Among 12 crystals of space group Pc, the aim is to find one with a band gap of 0.76 eV, within 0.10 eV, calculating one candidate at a time with PBE in GPAW. Relaxed structures were taken from a prior step with PBEsol. Listed below is the mean atomic mass of each candidate, which is already known.

| candidate | mean atomic mass (u) |
|---|---|
| CaZrAu2S4 | 81.69 |
| PdPtI4 | 134.85 |
| Mg2SiGeN4 | 25.67 |
| CaZrHg2S4 | 82.59 |
| Li2BeSiO4 | 14.37 |
| NaInI2O6 | 48.76 |
| ScTaO4 | 48.32 |
| Nb4Bi2SbAs | 123.28 |
| Fe3CoB4 | 33.71 |
| TiWO4 | 49.28 |
| Nb4SbAsP2 | 78.78 |
| MgZnSi2N4 | 25.24 |

The choice of the next candidate draws on earlier results for crystals of space group Pc: there, a higher mean atomic mass mostly accompanies a smaller band gap.

A first calculation for Li2BeSiO4 yields 6.18 eV.

With the value too high, PdPtI4 follows, having a higher mean atomic mass of 134.85 u. It gives 0.69 eV.

This crystal is therefore the one that was sought.